The aim is to find, among 15 crystals that contain aluminium, one whose band gap comes to 1.656 eV, within 0.080 eV. I ran PBE+D3 in CP2K for one candidate at a time. The geometries were relaxed with PBE in a separate step before I ran these calculations. I already had the mean atomic mass of each candidate. The list follows.

| candidate | structure | mean atomic mass (u) |
|---|---|---|
| Ba5Al9 | R-3m | 66.39 |
| AlGa2SbP2 | I-4m2 | 58.36 |
| Al3Ga2As2P3 | R3m | 46.32 |
| AlGa5N6 | R3 | 38.30 |
| Al2GaP3 | Cm | 36.10 |
| Al6Ga2P7N | Cm | 33.26 |
| Sr5Al9 | R-3m | 48.64 |
| Al4Ga8C3 | C2 | 46.78 |
| AlGaAsN | Pc | 46.41 |
| Zn2AlGaIn2O8 | C2/m | 41.79 |
| InAlSb2 | R3m | 96.33 |
| AlGa4In3Sb8 | Pm | 101.53 |
| AlPO4 | P2_1 | 20.33 |
| BaSr4Al9 | R-3m | 52.19 |
| Al4As3P | I-42m | 45.46 |

I chose candidates using a trend from earlier results for crystals that contain aluminium. Within this group, a higher mean atomic mass is mostly accompanied by a smaller band gap. The first candidate was Sr5Al9. Its band gap came out as 0.000 eV. The result was below the target, so the next run was AlPO4, with its lower mean atomic mass of 20.33 u. It gave 5.388 eV. A linear estimate from the last two results points to a mean atomic mass of about 39.94 u. Among those left, AlGa5N6 with 38.30 u comes closest, and its result was 2.086 eV. The last two results place the target at a mean atomic mass of about 40.64 u on a straight line. Nearest among the remaining crystals is Zn2AlGaIn2O8 (41.79 u), which gave 1.703 eV. This crystal is the one I was looking for, so the search ends here.